# Finding the pressure that gives HfTaC2 (P4/mmm) a prescribed lattice parameter a

The question to be answered is at which pressure the lattice parameter a of HfTaC2 (P4/mmm) reaches 3.127 Å, within 0.003 Å. It is answered by calculations with PET-OMAD-S in UPET. It is assumed that runs are possible at 0, 5, 10, 15 and 20 GPa and at no other settings.

First, the calculation is carried out at 0 GPa. The result is 3.196 Å. It is known that pressure usually shortens the lattice parameters. With the current value too high, the setting is therefore moved to 10 GPa, and 3.159 Å is obtained. A straight-line estimate from the last two runs gives approximately 18.6 GPa. The nearest possible setting, 20 GPa, is taken, and a value of 3.128 Å results. The target of 3.127 Å is thus met within the tolerance, and the search is complete after three runs.